Calculations with r2SCAN in the unnamed plane-wave code determine at which pressure the basal-plane Drude plasma energy of Sc (hcp) reaches 3.269 eV, to within 0.009 eV. The accessible settings are limited to 0, 1.5, 3 and 4.5 GPa.

The first run, at 0 GPa, gives 3.080 eV.

Since the first run sat at the edge of the available settings and fell short of the target, the search can move in one direction only. 1.5 GPa comes next and yields 3.143 eV.

A straight line through the two latest results meets the target near 4.5 GPa, so the next run uses 4.5 GPa and gives 3.268 eV.

The result lies close enough to 3.269 eV, within the tolerance, and the search is complete.